We search 12 crystals that contain antimony for an estimated Vickers hardness of 5.1 GPa, within 0.1 GPa, calculating one candidate at a time with PBE in VASP.

Earlier calculations already give the formation energy of each candidate, so we list them here.

| candidate | structure | formation energy (eV/atom) |
|---|---|---|
| In3Sb2P | I-4m2 | -0.12 |
| Ga4SbAsP2 | Cm | -0.28 |
| Al3InSbAs2P | Pmm2 | -0.35 |
| Ga4SbAsP2 | Pmm2 | -0.29 |
| Al3Ga3Sb3As2P | P31m | -0.27 |
| Al4SbAs2P | Cm | -0.40 |
| AlGa3SbP3 | Amm2 | -0.31 |
| Al3SbP2 | Imm2 | -0.43 |
| In6Sb2AsP3 | P31m | -0.15 |
| Al2InSb2As | Cm | -0.21 |
| AlIn2SbAs2 | I-4m2 | -0.23 |
| AlGaIn2Sb4 | Pmm2 | -0.13 |

Earlier results for crystals that contain antimony show that those with a higher formation energy mostly have a lower estimated Vickers hardness. We use that to pick which candidate to try. We start with Al3SbP2, and its estimated Vickers hardness comes out at 6.0 GPa. Since we're above the target, we try Al3InSbAs2P, with its higher formation energy of -0.35 eV/atom. It gives 5.2 GPa. This crystal meets 5.1 GPa, and we need to look no further.